Search among crystals that contain tellurium for a target minimum direct gap

The task is to find, among 12 crystals that contain tellurium, one with a minimum direct gap of 2.992 eV within 0.100 eV. The minimum direct gap is calculated with r2SCAN in VASP, candidate by candidate. Structures come from an earlier relaxation with PBEsol. The mean atomic mass is available for all candidates:

| candidate | structure | mean atomic mass (u) |
|---|---|---|
| Li12MoTeN8 | P-4m2 | 19.04 |
| Mg2Cd4Te3Se3 | P3m1 | 93.16 |
| TaCu3Te3Se | R3m | 104.17 |
| BeCd4Te3Se2 | Imm2 | 99.94 |
| SiTe2 | I-42d | 94.43 |
| Mg3Te2Se | P-3m1 | 67.85 |
| Cd5Te2SeS2 | R3m | 96.03 |
| Y3Te3N | P-62m | 94.79 |
| MgHg2Te2Se | Imm2 | 126.61 |
| Cd6TeSe4S | P3m1 | 95.83 |
| BaTeO3 | P2_1/m | 62.59 |
| Zn4TeS3 | P3m1 | 60.66 |

For crystals that contain tellurium, earlier results link a higher mean atomic mass mostly to a smaller minimum direct gap. The next candidate is chosen accordingly.

Run 1, Li12MoTeN8: 3.097 eV.

Above target. The next candidate, BaTeO3, has a higher mean atomic mass of 62.59 u and gives 2.997 eV.

This crystal fits the target within tolerance, so the search stops here.